We look for the biaxial strain in the (10-10) plane at which Ga2In2As3P (P3m1) has a volume per atom of 25.41 Å³. A result within 0.05 Å³ of this counts as a match. All runs use PET-OMAD-S in UPET. It helps to know from the start that runs are possible only at 0, +1, +2 and +3 % and at no setting in between.

The search starts at 0 %, where the result is 24.78 Å³. At this point the result is too low. Here a basic fact helps us: stretching a crystal usually gives it more volume. Following it, we choose +2 % for the next run and obtain 25.43 Å³. That result lies within the tolerance, and we can stop here. The search took two runs. To hit 25.41 Å³ exactly, we would need a setting of about +1.94 %, as an interpolation between the runs shows.